Calculations with PBEsol in Quantum ESPRESSO determine at which share of As replaced by P the density of InAs (zinc blende) reaches 4.989 g/cm³, to within 0.040 g/cm³. The accessible settings are limited to 0, 25, 50, 75 and 100 %.

Run one, at 0 %: 5.579 g/cm³. The opening run, at an extreme setting, gave too high a value. That leaves settings on a single side. Next is 25 %, with a result of 5.396 g/cm³. A straight line through the two latest results meets the target near 81 %, so the next run uses 75 % and gives 5.002 g/cm³. This matches the target within the tolerance. The search ends here, after three runs.

All runs described above are listed below in the order they were made.

```
share replaced (%)  density (g/cm³)
0                             5.579
25                            5.396
75                            5.002
```